The aim is to find the biaxial strain in the (010) plane at which NaLi7O4 (Cm) has a band gap of 4.330 eV, within 0.010 eV. Each run is a PBE calculation in VASP. Before these calculations, the structures had been relaxed with PBEsol. The search is limited to the settings -0.5, 0, +0.5 and +1 %, since runs are possible there and nowhere else.

The first run, at +1 %, gives 4.253 eV. The result of the first run, taken at an end of the available settings, is too low. This leaves the settings on one side only. With 0 %, the calculation gives 4.399 eV.

A straight line through the last two runs reaches the target at about +0.47 %. The nearest available setting is +0.5 %, which gives 4.327 eV. That lies within the tolerance around the target of 4.330 eV. The search stops here.

The runs above are gathered in one table, in the order of calculation.

```
strain (%)  band gap (eV)
1                   4.253
0                   4.399
0.5                 4.327
```